We search 9 crystals that contain tin for one with a maximum atomic spin moment of 2.268 μB within 0.100 μB, calculating maximum atomic spin moment with WC in FLEUR for one candidate at a time. Geometries were taken from a preceding PBE relaxation.

The density of states near the Fermi level of the candidates, known from previous calculations, is listed below.

```
candidate,structure,DOS within 0.2 eV of the Fermi level (states/eV per atom)
LaRu3Sn2,P6/mmm,1.15
FeCu2SnS4,I-42m,0.36
MnSnBi,Fmmm,0.62
MnRh2Sn,Heusler,0.50
InCoAu2Sn,P3m1,0.97
La2CuSnO6,R-3,0.50
Ce3Sn,Cu3Au type,3.19
ZnFe6Sn,P2/m,0.72
VFe2Sn,Heusler,1.07
```

For crystals that contain tin, a smaller maximum atomic spin moment is mostly found together with a higher density of states near the Fermi level, according to earlier results. Candidates are chosen accordingly.

Initial candidate: InCoAu2Sn, with 1.632 μB. The value falls short of the target. MnSnBi, whose density of states near the Fermi level is lower at 0.62 states/eV per atom, is calculated next. It gives 3.220 μB. The last two points, taken as linear, give a density of states near the Fermi level of about 0.83 states/eV per atom for the target. The nearest remaining candidate, ZnFe6Sn with 0.72 states/eV per atom, gives 2.624 μB. The search concludes with a negative result. From the values obtained and the guiding rule, the density of states near the Fermi level of the sought crystal is bounded by 0.72 states/eV per atom and 0.97 states/eV per atom. No untried candidate falls between these bounds. The closest result, 2.624 μB, was obtained for ZnFe6Sn, after three runs in total.